### Locating the wanted effective hole mass among crystals of 5 elements

Task: find which of 12 crystals of 5 elements has an effective hole mass of 1.0 mₑ, within 0.1 mₑ. The effective hole mass is calculated for one candidate at a time with PBEsol in the unnamed code. The table lists the band gap for each candidate, taken from earlier calculations.

\begin{tabular}{lrr}
\hline
candidate & structure & band gap (eV) \\
\hline
Al3GaGeSb2Te & Cm & 0.63 \\
Zn2CdHgSe2S2 & Pm & 0.36 \\
Cs4ZrHfIBr11 & Cm & 2.43 \\
Sc2AlGa4InO12 & P1 & 2.66 \\
Ga4Cu2P2SeS3 & C2 & 0.35 \\
ZnBeGeSnP4 & I-4 & 0.99 \\
Y2Cu2SeSO2 & Imma & 1.43 \\
Cd2SiGeAsP3 & P1 & 1.03 \\
SrMgMoPbO6 & I-4 & 2.08 \\
ScInSiGeO7 & P1 & 3.33 \\
Cs2Pb2IBr2Cl3 & Pmm2 & 1.52 \\
K2Li3TlI3Br3 & Cm & 3.30 \\
\hline
\end{tabular}

Within crystals of 5 elements, candidates with a larger band gap have mostly shown a larger effective hole mass in earlier results, which directs the selection.

The first candidate is Y2Cu2SeSO2, with an effective hole mass of 0.7 mₑ.

Since the value is too low, the next candidate is Cs2Pb2IBr2Cl3, whose band gap is larger (1.52 eV). Result: 0.2 mₑ.

For Cs2Pb2IBr2Cl3, the result moved the wrong way despite its band gap, so the rule of thumb is not exact. The search goes on. Next, with a larger band gap: Cs4ZrHfIBr11 (2.43 eV), giving 1.0 mₑ.

This crystal is the one sought, and the search ends.